Calculations with HSE06@PBE in GPAW 26.7.0 were run to find the biaxial strain in the (001) plane that brings the minimum direct gap of Ga2AsP (Pmn2_1) to 2.01 eV, within 0.02 eV. The crystal structures were relaxed with r2SCAN before these calculations. Only the following settings are available for the runs: -2, -1, 0, +1 and +2 %.

The first run, at 0 %, gives 1.89 eV. With the value below the target and only one run so far, a second run at -2 % is needed. It yields 2.01 eV. With this, the search is complete after two runs.